## Search over strain along [010] under uniaxial stress for a target mean nearest-neighbour distance in InNi2Bi (Pmn2_1)

This search looks for the strain along [010] under uniaxial stress that brings the mean nearest-neighbour distance of InNi2Bi (Pmn2_1) to 2.578 Å within 0.001 Å. All runs use PBEsol in VASP 6.6.1. Only the settings 0, +1.2, +2.4 and +3.6 % were available for the runs.

Starting at 0 %, the calculation gives 2.597 Å.
With the first setting already at the limit of the range and its result too high, every remaining candidate lies on one side. Next in line is +1.2 %, with a result of 2.590 Å.
Linear estimation from the last two runs gives about +3.3 %. At +3.6 %, the closest setting available, the result is 2.578 Å.
This is within the tolerance, and the search ends after three runs.